## Band gap across crystals that contain oxygen: a search for a target value

Among 11 crystals that contain oxygen, we look for a band gap of 5.5 eV within 0.2 eV, computing each candidate with AM05 in ABINIT. Before these calculations, we relax the crystal structures with PBE.

For each candidate we already know the mean atomic mass, given below:

```
candidate	structure	mean atomic mass (u)
SnSiO4	Cmmm	35
SiO2	P6_222	20
Si3SnO8	Cmmm	28
MgTa2SnO8	Amm2	53
AlAsO4	I-4	28
Ta2O5	I4/mmm	63
GeO2	P3_121	35
ZnO	zinc blende	41
YAlO3	R-3c	33
BaTaO3	cubic perovskite	73
WMoO6	P4/n	47
```

Among crystals that contain oxygen, a higher mean atomic mass has mostly gone together with a smaller band gap in earlier results, and the search makes use of this.

1. For GeO2, the first candidate, we obtain a band gap of 3.2 eV.
2. Too low. Next comes SiO2, with a lower mean atomic mass of 20 u. We obtain 5.6 eV.

The value meets the target of 5.5 eV within the tolerance, so this crystal is the one we want.